Here we search 10 crystals that contain oxygen for one with a density of 7.176 g/cm³, accepting a deviation of 0.200 g/cm³. The calculations, made one candidate at a time, use WC in SIESTA. The following table lists the known mean atomic mass of each crystal.

| candidate | structure | mean atomic mass (u) |
|---|---|---|
| MoSnO4F2 | Pmmm | 40 |
| SnSO | P4/nmm | 56 |
| LuTaO4 | Cmmm | 70 |
| Au2BrO3 | R-3m | 87 |
| BiVO4 | P-4m2 | 54 |
| MnCoRu2O6 | R3 | 41 |
| Sr2HfTiO6 | I4/m | 50 |
| Na7AgO4 | R-3m | 28 |
| LaLu2ScO6 | P3m1 | 63 |
| SnO2 | P6_3/mmc | 50 |

It helps to know a trend seen in earlier results for crystals that contain oxygen: a higher mean atomic mass usually comes with a higher density. We rely on this trend when picking candidates. For the first run we choose Na7AgO4, and obtain 2.293 g/cm³. Since the value is too low, the next candidate should have a higher mean atomic mass. We take LaLu2ScO6 (63 u) and find 8.033 g/cm³. From a straight line through the last two results we estimate a mean atomic mass of about 58 u. The best match among the remaining crystals is SnSO (56 u), for which we find 5.837 g/cm³. At this point the search has no crystal to propose. With 7.176 g/cm³ as the goal, the results so far and the rule we followed indicate a mean atomic mass between 56 u and 63 u for the wanted crystal. None of the remaining candidates has a value in that range. For reference, the closest result was that of LaLu2ScO6, at 8.033 g/cm³.